# Worked exercise: searching crystals of space group Imm2 that contain phosphorus for a given density

Which of 11 crystals of space group Imm2 that contain phosphorus has a density of 2.925 g/cm³, within 0.090 g/cm³? The density is calculated with PET-OMAD-S+D3(BJ) in UPET, one candidate at a time. The mean atomic mass is already known for every candidate, as listed below.

```
candidate,mean atomic mass (u)
Ga3SbAsP,72.80
Al6GaAs6P,50.87
Al3AsP2,36.30
Al2In5As6P,79.18
Ga3AsP2,57.67
AlGaInP3,50.74
In3AsP2,80.22
B4PN3,14.53
GaIn2AsP2,72.71
Al3SbAsP,51.43
Al2InP3,43.62
```

We can be guided by a trend seen before in crystals of space group Imm2 that contain phosphorus: those with a higher mean atomic mass mostly have a higher density.

1. Starting with B4PN3, we find a density of 2.310 g/cm³.
2. We are below the target, so we move to Al3AsP2, with a higher mean atomic mass of 36.30 u. Its result is 2.916 g/cm³.

We have found the crystal we were looking for, which ends the search.